The aim of this search is a minimum direct gap of 3.8 eV within 0.2 eV among 16 crystals of three elements. The minimum direct gap of each candidate was calculated individually with HSE06 in PySCF 2.15.1. Prior to these calculations, the crystal structures were relaxed with PBEsol.

I used the already known mean atomic masses of the candidates, collected in the following table.

<table>
<tr><th>candidate</th><th>mean atomic mass (u)</th></tr>
<tr><td>SrZrO3 (R3m)</td><td>45.4</td></tr>
<tr><td>HfSnO4 (Cmmm)</td><td>60.2</td></tr>
<tr><td>Pb2TeSe (P3m1)</td><td>155.2</td></tr>
<tr><td>KInSe2 (I4/mcm)</td><td>78.0</td></tr>
<tr><td>InAlSb2 (P3m1)</td><td>96.3</td></tr>
<tr><td>Zn2CdTe3 (P3m1)</td><td>104.3</td></tr>
<tr><td>HfPtGe (half-Heusler)</td><td>148.7</td></tr>
<tr><td>HgCdTe2 (R3m)</td><td>142.1</td></tr>
<tr><td>RbIBr2 (P4/mmm)</td><td>93.0</td></tr>
<tr><td>BaPbS2 (R-3m)</td><td>102.2</td></tr>
<tr><td>Cs2HgS (Heusler)</td><td>124.6</td></tr>
<tr><td>BPO4 (I-4)</td><td>17.6</td></tr>
<tr><td>HgCdSe2 (P-4m2)</td><td>117.7</td></tr>
<tr><td>CsBrO3 (R3m)</td><td>52.2</td></tr>
<tr><td>KTlBr2 (P-3m1)</td><td>100.8</td></tr>
<tr><td>Zn2CdO3 (P3m1)</td><td>48.5</td></tr>
</table>

Earlier results for crystals of three elements show that those with a higher mean atomic mass mostly have a smaller minimum direct gap. I used this to guide the choice of the next candidate.

Starting with Cs2HgS, I obtain 2.6 eV. To raise the result, I turned to Zn2CdTe3, which has a lower mean atomic mass of 104.3 u. Its result is 1.7 eV. Contrary to expectation, Zn2CdTe3 ends up further from the target, a reminder that the mean atomic mass is not all that counts. I continued from this point. Since the result falls short of the target, the next candidate has a lower mean atomic mass. I took HfSnO4 (60.2 u) and obtained 3.8 eV. With this result, the crystal meets the target value 3.8 eV, and no further candidates were needed.